Finding a target change in volume per atom among indium-doped crystals that contain sulfur

Calculations with PBE in the unnamed code, one candidate at a time, should find which of 9 indium-doped crystals that contain sulfur has a change in volume per atom of 0.989 % within 0.100 %. The table below lists the distance to the site's neighbours of every candidate, taken from earlier calculations.

```
candidate,crystal structure,defect,mean distance to neighbours (Å)
Zn3CdS4,P3m1,"In-doped, cell of 32 atoms",2.60
MgZn2S3,R3m,"In-doped, cell of 48 atoms",2.61
Cd2Hg2SeS3,R3m,"In-doped, cell of 32 atoms",2.58
SnPbTeS,R3m,"In-doped, cell of 28 atoms",3.02
CdSO4,Pmn2_1,"In-doped, cell of 24 atoms",2.46
Ga2HgS4,I-4,"In-doped, cell of 35 atoms",2.58
Zn4Cd2Te3S3,Cm,"In-doped, cell of 36 atoms",2.73
Pb3TeSeS,P3m1,"In-doped, cell of 24 atoms",3.03
Pb6Te2SeS3,P2/m,"In-doped, cell of 24 atoms",3.11
```

The choice follows a trend from earlier results for indium-doped crystals that contain sulfur: those with a larger distance to the site's neighbours mostly have a smaller change in volume per atom. We begin with In-doped Pb3TeSeS and obtain −0.968 %. This is too low, so the next candidate has a smaller distance to the site's neighbours: In-doped Zn4Cd2Te3S3, with 2.73 Å. It gives 0.985 %. So the search ends here, with the crystal it looks for.